Among 12 crystals that contain silicon, the search looks for a reflectance at 589 nm of 7.22 %, within 1.00 %. Each candidate is calculated in turn with HSE06 in VASP.

Candidates and their minimum direct gap, known from earlier calculations:

```
candidate                  minimum direct gap (eV)
SiC (zinc blende)                             5.77
MgSiO3 (Cmcm)                                 7.10
MgCuAgSiSe4 (I-4)                             1.88
SiGeO4 (I-4)                                  6.85
Mg2SiSnAs4 (I-4)                              1.91
CuAgHgSiSe4 (I-4)                             0.94
SiC (P3m1)                                    3.90
GeSiO3 (cubic perovskite)                     3.51
Si5SnN8 (Pm)                                  4.83
CuSiBiS (R3m)                                 1.14
ZnCuAgSiSe4 (I-4)                             1.47
FeSi (P2_13)                                  1.53
```

The choice is guided by earlier results for crystals that contain silicon: where the minimum direct gap is larger, the reflectance at 589 nm is mostly lower.

1. For ZnCuAgSiSe4, the first candidate, the result is 21.95 %.
2. That is too high, so a crystal with a larger minimum direct gap is next: Si5SnN8, at 4.83 eV. It gives 10.96 %.
3. The last two results, on a straight line, call for a minimum direct gap near 5.97 eV. SiC (zinc blende) comes closest with 5.77 eV and gives 18.27 %.
4. The result for SiC (zinc blende) moved away from the target, against the rule of thumb. Minimum direct gap is not all that counts. The search goes on. To bring the value down, the next candidate should have a larger minimum direct gap. The choice is MgSiO3, at 7.10 eV, which gives 6.85 %.

That matches the target of 7.22 %, so this is the crystal sought. The search ends after four runs.